Among 10 crystals that contain phosphorus, which one has a density of states near the Fermi level of 0.09 states/eV per atom, to within 0.01 states/eV per atom? Candidates are calculated one after the other with r2SCAN in the unnamed plane-wave code. Prior to these calculations, all structures were relaxed with rVV10.

The table below gives the known mean atomic mass of every candidate.

| candidate | structure | mean atomic mass (u) |
|---|---|---|
| CrPS3 | C2/m | 35.83 |
| Au2Bi2PNCl2 | R3m | 115.97 |
| RuPBr | P-6m2 | 70.65 |
| LuSnPBr | R3m | 101.14 |
| Al2InP3 | P3m1 | 43.62 |
| Al2PN | P-3m1 | 24.74 |
| AlAs2P | P-3m1 | 51.95 |
| B2PN | P-3m1 | 16.65 |
| Mn2SbPSe6 | R3 | 73.64 |
| AlBPN | P3m1 | 20.69 |

The selection of candidates is guided by earlier results for crystals that contain phosphorus, in which a higher mean atomic mass mostly goes with a higher density of states near the Fermi level. The search begins with AlBPN. Its density of states near the Fermi level is calculated to be 0.20 states/eV per atom. Since the result exceeds the target, the next candidate should have a lower mean atomic mass. B2PN, at 16.65 u, is selected and yields 0.09 states/eV per atom. With this result the search is complete after two runs. The crystal matches 0.09 states/eV per atom within the tolerance.